Our question: at what biaxial strain in the (0001) plane does the band gap of Ba2LaTaO6 (R-3) reach 4.800 eV, within 0.030 eV? We answer it with HSE06@PBE calculations in GPAW. A note on structures. These were relaxed with PBE before the calculations here. Runs are possible at 0, +1.5, +3 and +4.5 %, and at no other setting.

We begin with a run at 0 %. It returns 5.384 eV. The first run sat at the edge of the available settings. Its result was too high, so every remaining candidate lies on one side. We try +1.5 % and get 5.191 eV. A linear estimate from the last two runs puts the target near +4.5 %. We take the closest setting we have, +4.5 %. The result is 4.811 eV. This is within the tolerance, and the search ends. In total we made three runs.